I search for the biaxial strain in the (100) plane that brings the volume per atom of HfSnSe2S2 (P2/m) to 24.1 Å³ ± 0.1 Å³, calculating with PET-OMat-S+D3(BJ) in UPET 0.3.1. Runs are available at -1.5, 0, +1.5 and +3 % and at no other settings.

At 0 %, the result is 23.7 Å³. Result so far: too low. It is known that stretching a crystal usually gives it more volume, which points to +1.5 %. That run gives 24.1 Å³. The value is close enough to 24.1 Å³, so I end the search after two runs.